Among 9 films that contain germanium, one with an ionisation energy of 9.60 eV, within 0.10 eV, was searched for by calculating candidates one by one with HSE06 in VASP. All calculations were performed on structures relaxed beforehand with PBEsol.

Earlier calculations provide the band gap for every candidate, as given below.

| candidate | crystal structure | film | band gap (eV) |
|---|---|---|---|
| GeS2(110) | I-42d | 9.8 Å | 3.086 |
| GeSn4Te5(11-20) | R-3m | 8.8 Å | 0.716 |
| Ge3N4(0001) | P6_3/m | 4.6 Å | 1.434 |
| SiGe3F(010) | – | 13 Å, H-capped, F at the surface | 0.930 |
| Si2Ge(100) | C2/m | 11.7 Å, H-capped | 1.658 |
| GeSn4Te2S3(010) | R3m | 8.3 Å | 1.234 |
| Ag2GeS3(010) | Cmc2_1 | 10.4 Å | 2.048 |
| Ge2BiSbTe5(010) | Cm | 12.1 Å | 1.023 |
| GeO2(100) | P4_32_12 | 10.0 Å | 4.984 |

Guided by earlier results for films that contain germanium, candidates were chosen on the basis that a larger band gap mostly goes with a higher ionisation energy among them. Starting with Ge2BiSbTe5(010), we obtain an ionisation energy of 4.92 eV. The result falls short of the target. Moving to a larger band gap, we calculated GeO2(100) (4.984 eV) and obtained 9.66 eV. No other candidates were needed, because this crystal meets the target of 9.60 eV within the tolerance.